I tried to determine the biaxial strain in the plane normal to [110] at which CsBr (CsCl type) reaches a pressure of 0.41 GPa, allowing a deviation of 0.04 GPa. All runs were done with PBEsol in the unnamed plane-wave code. Runs were possible only at -2.12, -1.75, +1.34 and +2.95 %, so I had to choose from these values.

The first calculation was at +1.34 %, and the result was −0.25 GPa. The value so far was too low. Since stretching a crystal lowers the pressure in it, I moved to −1.75 %, which gave 0.42 GPa. I reached the target at −1.75 % with a value of 0.42 GPa, after two runs.